### The electronic permittivity of TiO2 (P4_2/mnm) as the biaxial strain in the (001) plane is varied

Our question concerns TiO2 (P4_2/mnm): what biaxial strain in the (001) plane brings its electronic permittivity to 7.722, give or take 0.010? To find out, we run PBEsol calculations in Quantum ESPRESSO. For this task, the runs have been set up at -1.2, 0, +1.2 and +2.4 % and at no other settings.

As a starting point we take +1.2 %, and the result is 7.808. Because the result is too high and a single run says nothing about the direction, we add a run at 0 %. The result is 7.880. Fitting a straight line through the last two runs, we expect the target at about +2.6 %, so the next run is at +2.4 %, the nearest possible setting. It gives 7.729. Since the value now falls within the tolerance, no further runs are needed, and the search finishes after three runs.

The table below lists every run described above, in the order in which it was carried out.

\begin{tabular}{lr}
\hline
strain (\%) & electronic relative permittivity \\
\hline
1.2 & 7.808 \\
0 & 7.880 \\
2.4 & 7.729 \\
\hline
\end{tabular}